Calculations with PBEsol in the unnamed plane-wave code were used to find the biaxial strain in the (001) plane that brought the density of TiCu (P4/nmm) to 6.50 g/cm³, within 0.01 g/cm³. Settings available for the runs: 0, +1, +2 and +3 %. Nothing in between could be run.

Run 1 was made at 0 % and gave 6.69 g/cm³. Result too high. Because stretching a crystal usually lowers its density, the search moved to +1 %, which returned 6.63 g/cm³. From a straight line through the last two points, the target lay at about +3.2 %. At +3 %, the nearest available setting, the result was 6.50 g/cm³. That met the target within the tolerance. The search was closed after three runs.